Suppose a Debye temperature of 205.81 K is required, within 10.00 K. Which of 12 crystals of two elements provides it? We calculate candidates one at a time, using UPET 0.3.1 with PET-OMat-S.

For each candidate, the volume per atom from earlier calculations is listed here.

| candidate | volume per atom (Å³) |
|---|---|
| TiMo8 (I4/mmm) | 15.78 |
| NaGe2 (CdI2 type) | 24.64 |
| Co3Cu (P-6m2) | 11.07 |
| GaSb (zinc blende) | 30.02 |
| Pd3Pt2 (C2/m) | 15.36 |
| HfO2 (fluorite) | 10.87 |
| Ag2Mo (Immm) | 16.79 |
| Co5Cu3 (P-6m2) | 11.20 |
| Al2O3 (Fdd2) | 8.60 |
| NiPd5 (P-3m1) | 14.65 |
| GeSe (R3m) | 23.91 |
| Ge11Pb5 (P3m1) | 29.85 |

Among crystals of two elements, earlier results show that the Debye temperature is mostly lower where the volume per atom is larger. This rule guides the search.

1. To start, we take HfO2, which gives 494.29 K.
2. To bring the value down, GeSe is calculated (volume per atom 23.91 Å³, larger): 231.51 K.
3. A straight line through the last two results puts the target at a volume per atom of about 25.19 Å³. Of the remaining candidates, NaGe2 (24.64 Å³) comes nearest and gives 205.09 K.

With this crystal the search ends after three runs.